## On the strain along [0001] under uniaxial stress at which Mg2Zn3CdO6 (R3) attains a prescribed volume per atom

To find the strain along [0001] under uniaxial stress that brings the volume per atom of Mg2Zn3CdO6 (R3) to 12.39 Å³ within 0.01 Å³, a series of PBEsol calculations was run in the unnamed code. Calculations are, however, available only at -1.2, 0, +1.2 and +2.4 %, so the answer must be drawn from these settings alone.

We begin at 0 %, which gives 12.44 Å³.

It is known that stretching a crystal usually gives it more volume. As the result obtained so far is too high, the search moves accordingly to -1.2 %, where the value is 12.38 Å³. The result lies within the tolerance, so no further runs are needed.